Matching a target minimum direct gap within a set of crystals of space group R3m that contain sulfur

The task is to identify which of 14 crystals of space group R3m that contain sulfur has a minimum direct gap of 1.73 eV, within 0.06 eV. The minimum direct gap is calculated with LDA in CP2K, one candidate at a time.

Known values of the mean atomic mass are listed for each candidate in the table below.

```
candidate   mean atomic mass (u)
In4TeSe2S                   97.1
MoSeS                       69.0
InBi3Se3S3                 107.5
YBiSe2S                     97.6
Zn2TeS                      72.6
InSb3S6                     67.2
Mg5Te4S                     66.4
Al4TeSe2S                   53.2
Ga4TeSe2S                   74.6
Zn3CdHgS5                   66.9
MgZnCd2S4                   55.3
MgZnSeS                     50.2
MgZn3S4                     43.6
Zn5Se4S                     67.5
```

Earlier results for crystals of space group R3m that contain sulfur show that those with a higher mean atomic mass mostly have a smaller minimum direct gap. This guides the choice of candidates.

The first calculation, for InBi3Se3S3, gives 0.27 eV.

As the result falls short of the target, the next candidate should have a lower mean atomic mass. Mg5Te4S, at 66.4 u, is chosen and yields 1.61 eV.

This is too low, so a crystal with a lower mean atomic mass is taken next. The choice is MgZnCd2S4, with a mean atomic mass of 55.3 u, and it gives 1.37 eV.

The value obtained for MgZnCd2S4 runs counter to the rule of thumb and lies further from the target. Other influences besides the mean atomic mass are thus at work, and the search goes on. As the result falls short of the target, the next candidate should have a lower mean atomic mass. MgZn3S4, at 43.6 u, is chosen and yields 2.12 eV.

A straight line through the last two results puts the target at a mean atomic mass of about 49.7 u. Of the remaining candidates, MgZnSeS comes closest, at 50.2 u, and gives 1.77 eV.

It is thus the crystal that was sought, and the search ends here.